One at a time, candidates from 11 crystals of space group P4/mmm are calculated with LDA (VWN) in FLEUR until one shows a net spin moment per atom of 0.695 μB, within 0.020 μB. The geometries come from an earlier relaxation with r2SCAN. The table below lists the density of states near the Fermi level of each candidate, taken from calculations made earlier.

| candidate | DOS within 0.2 eV of the Fermi level (states/eV per atom) |
|---|---|
| MnCoPd6 | 1.31 |
| TaFePb2O6 | 0.32 |
| Ba2NbFeO6 | 0.27 |
| SrCaRu2O6 | 0.70 |
| CaCrO2 | 0.80 |
| CdCoO2 | 1.20 |
| NiPt | 1.74 |
| NbFePb2O6 | 0.32 |
| MnCoPt6 | 1.38 |
| HfVO4 | 0.43 |
| Sr2TaFeO6 | 0.27 |

Earlier results for crystals of space group P4/mmm show that those with a higher density of states near the Fermi level mostly have a larger net spin moment per atom. This relation guides the choice among the candidates.

The first candidate is Ba2NbFeO6, whose net spin moment per atom comes out as 0.390 μB. This is too low, so a crystal with a higher density of states near the Fermi level comes next: CaCrO2, with a density of states near the Fermi level of 0.80 states/eV per atom. It gives 0.690 μB. With this result the search is complete after two runs, and this crystal is the one sought.